# Finding the pressure that gives Si (diamond) a target mean nearest-neighbour distance

A mean nearest-neighbour distance of 2.3307 Å, within 0.0010 Å, is targeted for Si (diamond) by varying the pressure. All runs were made in VASP 6.6.1 with rSCAN. Runs can only be performed at the following settings: 0, 1, 2 and 3 GPa.

At 0 GPa, a value of 2.3534 Å is obtained. The value so far is too high. Since pressure usually brings the atoms closer together, the next run uses 2 GPa, which gives 2.3380 Å. A linear estimate from the last two runs puts the target at about 2.9 GPa. The closest setting available, 3 GPa, was used and gives 2.3308 Å. The target is reached at 3 GPa, where 2.3308 Å is obtained. This took three runs.